Which of 10 point defects in crystals that contain hafnium has a change in volume per atom of 0.81 %, within 0.20 %? The change in volume per atom is calculated one candidate at a time with GFN1-xTB in tblite 0.8.0.

The table below lists the distance to the site's neighbours of each candidate from earlier calculations.

```
candidate  crystal structure                      defect  mean distance to neighbours (Å)
HfTi5N6                 C2/m   C-doped, cell of 24 atoms                             2.13
HfTi4N5                 C2/m   C-doped, cell of 30 atoms                             2.11
HfTi3C3N                 R3m  Bi-doped, cell of 32 atoms                             2.34
HfTi3N4                 R-3m  Bi-doped, cell of 32 atoms                             2.34
HfSi5C6                   Pm   N-doped, cell of 24 atoms                             1.99
HfTi4N4                 I4/m  Bi-doped, cell of 36 atoms                             2.29
HfTi3CN3                 R3m  Bi-doped, cell of 32 atoms                             2.33
HfTi7N8                 C2/m                     12.5% O                             2.15
HfTi4CN4                 R3m                    8.33% Se                             2.46
HfTi6N7               I4/mmm                     14.3% S                             2.65
```

The choice is guided by earlier results for point defects in crystals that contain hafnium. In these, the change in volume per atom is mostly larger where the distance to the site's neighbours is larger.

The first candidate is Bi-doped HfTi3N4. Its change in volume per atom comes out at 1.80 %. The value is above the target, so we pick a smaller distance to the site's neighbours. Bi-doped HfTi4N4 has 2.29 Å and gives 2.41 %. The result for Bi-doped HfTi4N4 moved away from the target, against the rule of thumb. The distance to the site's neighbours is not all that counts. The search continues. To bring the value down, a crystal with a smaller distance to the site's neighbours is chosen. This is HfTi7N8 with 12.5% O (2.15 Å), which gives 0.67 %. This crystal matches the target. No further candidates are needed.